The question is which share of Co replaced by Ir brings the formation energy of MnCoGe2 (P6/mmm) to -0.137 eV/atom, within 0.006 eV/atom. Calculations with MACE-MPA-0 in MACE 0.3.16 answer it. The available settings are limited to 0, 33.3, 66.7 and 100 %.

The search begins at 0 %, with a result of -0.198 eV/atom.

The first run used the setting at one end of the range, and its value came out too low. That leaves only the settings on one side, so 66.7 % is tried next. It gives -0.137 eV/atom.

The target is -0.137 eV/atom, and this result is within tolerance. The search ends after two runs.